# Tuning the longitudinal speed of sound of AlP (zinc blende) by share of Al replaced by In

We determine the share of Al replaced by In for which the longitudinal speed of sound of AlP (zinc blende) equals 5.953 km/s within 0.200 km/s, and we do so by running PBEsol calculations in GPAW. The calculations are possible at 0, 25, 50, 75 and 100 % and at no other setting.

The search starts at 0 %, where the result is 7.933 km/s. I start at one end of the range, and the result is too high. This leaves settings on one side only. With 50 %, the value becomes 5.867 km/s.

The result falls within the tolerance, so no further run is needed. If we interpolate between the runs, we find that exactly 5.953 km/s lies at about 47.9 %.